**Which pressure gives the target band gap for Li2SbH2Cl (Pm)**

The target was a band gap of 0.39 eV for Li2SbH2Cl (Pm), with a tolerance of 0.05 eV, and the setting to find was the pressure. All runs used HSE06 in VASP 6.6.1. The structures were not relaxed in these runs, as that had already been done with PBE. Runs were possible at 0, 2.5, 5 and 7.5 GPa and at no other settings.

Starting at 0 GPa, I got 1.05 eV. The result from the first run, made at an end setting, was too high. Because no setting existed past that end, the search could only continue in one direction, and 5 GPa gave 0.36 eV. With that run inside the tolerance, the search was complete after two runs.